Selecting from crystals that contain sulfur by band gap

Which of 13 crystals that contain sulfur has a band gap of 0.708 eV, within 0.070 eV? The band gap is calculated with PBEsol in GPAW, one candidate at a time. Prior to these calculations, r2SCAN was used to relax the structures.

The table below lists the mean atomic mass of each candidate, which is already known.

| candidate | mean atomic mass (u) |
|---|---|
| Zn3Cd5Te2Se2S4 (Cm) | 81.2 |
| ZnCdSeS (Pmm2) | 72.2 |
| PtS (wurtzite) | 113.6 |
| Cd4TeSeS2 (Pm) | 90.0 |
| Ca3SeS2 (P-6m2) | 43.9 |
| Zn3BeS4 (P3m1) | 41.7 |
| ZnAg2SiS4 (Pmn2_1) | 54.7 |
| Cu2HgSiS4 (I-42m) | 60.5 |
| Sn2TeS (P4/mmm) | 99.3 |
| Hg3TeS2 (P3m1) | 132.2 |
| Mg2Ge2Te3SeS2 (Cm) | 72.0 |
| Cd4TeSeS2 (Cm) | 90.0 |
| Ag3AsS4 (I-42m) | 65.8 |

The choice is guided by earlier results for crystals that contain sulfur: where the mean atomic mass is higher, the band gap is mostly smaller.

A first calculation, for Mg2Ge2Te3SeS2, returns 0.000 eV. Below target, so the search moves to a lower mean atomic mass: Ca3SeS2 at 43.9 u gives 1.847 eV. From the last two results, a straight line points to a mean atomic mass near 61.2 u. Running Cu2HgSiS4, at 60.5 u, gives 0.371 eV. Drawing a straight line through the last two points suggests a mean atomic mass of roughly 56.7 u, so ZnAg2SiS4 (54.7 u) is next. It gives 1.225 eV. Outcome: no crystal found. The results and the guiding rule point to a mean atomic mass between 54.7 u and 60.5 u for the wanted crystal, with 0.708 eV as the aim, yet no untried candidate lies in that interval. Runs made: four runs. Closest result: 0.371 eV, for Cu2HgSiS4.